### ZnF2 (rutile): adjusting the pressure to reach a given change in volume per atom

In this exercise we ask at which pressure the change in volume per atom of ZnF2 (rutile) reaches -3.7 %, within 0.4 %. We answer the question with PET-MAD-S 1.6 calculations in UPET. The calculations in this exercise can only be run at the following settings: 3, 6, 9 and 12 GPa.

Our first run is at 6 GPa, and it comes out at -4.6 %. That is below the target, but one point is not enough to know in which direction to move. A second run at 12 GPa gives -8.3 %. The direction was wrong, so we move to the other side, to 3 GPa. The result is -2.5 %. Since 3 GPa and 6 GPa are neighbouring settings and neither of their results comes within the tolerance of the target, there is nothing left to try, even though the target of -3.7 % lies between them. We therefore record 6 GPa, with -4.6 %, as the closest setting, and note that linear interpolation puts the target at about 4.7 GPa.

The following table gathers the runs just described, keeping the order in which they were done.

```
pressure (GPa)  change in volume (%)
6                               -4.6
12                              -8.3
3                               -2.5
```